Biaxial strain in the (100) plane as a handle on the density of AlB5As6 (Pm)

The goal is a density of 4.56 g/cm³, within 0.01 g/cm³, for AlB5As6 (Pm). The setting to adjust is the biaxial strain in the (100) plane, and each run uses rev-vdW-DF2 in VASP. The settings that can be run are 0, +1, +2 and +3 %, and nothing in between.

At 0 %, the first run gives 4.78 g/cm³. So far the result is too high, and it is known that stretching a crystal usually lowers its density. The search therefore continues with +2 % and obtains 4.63 g/cm³. Drawing a straight line through the last two results gives an estimate of about +2.9 %. We run at +3 %, the nearest available setting, and get 4.56 g/cm³. Since this is within the tolerance, no further runs are needed. In total the search took three runs.